Setting the biaxial strain in the (001) plane to reach a chosen density in PbTe (rock salt)

This section looks at the density of PbTe (rock salt). We look for the biaxial strain in the (001) plane where it equals 8.56 g/cm³, within 0.05 g/cm³. All runs use MS2 in GPAW. Only the following settings are possible for the runs: -3, -1.5, 0, +1.5 and +3 %.

We begin with a run at +1.5 %. It gives 8.10 g/cm³. The result was too low, so the setting had to change. From physics, stretching a crystal usually lowers its density. This points to −1.5 %, which gave 8.59 g/cm³. That is close enough to the target of 8.56 g/cm³. The search stops here. If we interpolate between the runs, the value would be exactly 8.56 g/cm³ at about −1.32 %.